A target electron affinity among films with (010) faces

Here we search among 10 films with (010) faces for one with an electron affinity of 4.63 eV, within 0.09 eV. Each candidate is calculated in turn with HSE06@PBE in GPAW. The calculations start from structures that had already been relaxed with r2SCAN.

Earlier calculations provide the band gap of every candidate. We collect them in the following table.

| candidate | crystal structure | film | band gap (eV) |
|---|---|---|---|
| AlGaS3(010) | Cc | 6.4 Å | 3.285 |
| Al3AsPN(010) | Imm2 | 7.4 Å | 1.520 |
| Ga3As2P(010) | Imm2 | 5.9 Å | 1.000 |
| HgP4(010) | P2_1/c | 15.6 Å | 1.062 |
| Li3Al2GaO6(010) | C2/m | 8.5 Å | 5.121 |
| AlAgO2(010) | Pna2_1 | 3.4 Å | 3.005 |
| SrSO3(010) | P2_1/m | 7.9 Å | 5.198 |
| Ge2SiN4(010) | P2_1/m | 4.5 Å | 1.727 |
| Mg3ZnCd2Te6(010) | Cm | 13.6 Å | 2.487 |
| GaIn2AsP2(010) | Imm2 | 6.1 Å | 1.090 |

Within films with (010) faces, earlier results show the band gaps and electron affinities mostly moving in opposite directions, with a larger band gap usually meaning a smaller electron affinity. This is what guides our choice. The first candidate is GaIn2AsP2(010), and its electron affinity comes out as 4.19 eV. To bring the result up, we choose Ga3As2P(010), whose band gap is smaller at 1.000 eV. The calculation gives 4.59 eV. This crystal meets the target of 4.63 eV within the tolerance, which ends the search after two runs.